### The biaxial strain in the (001) plane at which Ni3O4 (Fd-3m) reaches a target density

We look for the biaxial strain in the (001) plane at which the density of Ni3O4 (Fd-3m) reaches 6.148 g/cm³ within 0.006 g/cm³, and answer this with PBEsol calculations in VASP. Only the settings 0, +1, +2 and +3 % are open to calculation.

The search begins at 0 %, where the result is 6.200 g/cm³. The value so far is too high. Since stretching a crystal usually lowers its density, the next run moves to +2 %, which gives 6.128 g/cm³. The last two runs, joined by a straight line, point to about +1.4 %. At +1 %, the nearest available setting, the result is 6.160 g/cm³. Since +1 % and +2 % are adjacent settings whose results lie on either side of 6.148 g/cm³, and neither lies within the tolerance, the search stops here. It reports +1 % as the closest, with 6.160 g/cm³, and estimates from a straight line that the target corresponds to about +1.4 %.